Among 9 crystals of three elements, which reaches a minimum direct gap of 1.86 eV to within 0.10 eV? Calculations with VASP at the HSE06 level, one crystal at a time, decide it. Relaxation of the structures was done earlier with PBE. Each candidate with its known mean atomic mass:

| candidate | structure | mean atomic mass (u) |
|---|---|---|
| Na3I2Cl | P-3m1 | 60 |
| Al4B3P7 | Cm | 26 |
| Ge2SnTe3 | Cm | 108 |
| YTaO4 | Cmmm | 56 |
| Al4P3N | P-43m | 27 |
| InAlN2 | Pmn2_1 | 42 |
| Cd5Te2S3 | I-4m2 | 91 |
| CdHg2S3 | P3m1 | 102 |
| Cd5Te3Se2 | R3m | 110 |

Following earlier results for crystals of three elements, in which a higher mean atomic mass mostly came with a smaller minimum direct gap, the choice is made accordingly.

For CdHg2S3, the first candidate, the result is 0.79 eV. Since the value is too low, we pick Na3I2Cl with its lower mean atomic mass (60 u) and obtain 4.34 eV. By a straight line through the last two results, the target lies at a mean atomic mass of about 89 u. The closest remaining crystal, Cd5Te2S3 (91 u), gives 1.27 eV. The search ends without a match. The results so far and the search rule put the wanted mean atomic mass between 60 u and 91 u, and no untried candidate falls in that range. The closest result was that of Cd5Te2S3, at 1.27 eV.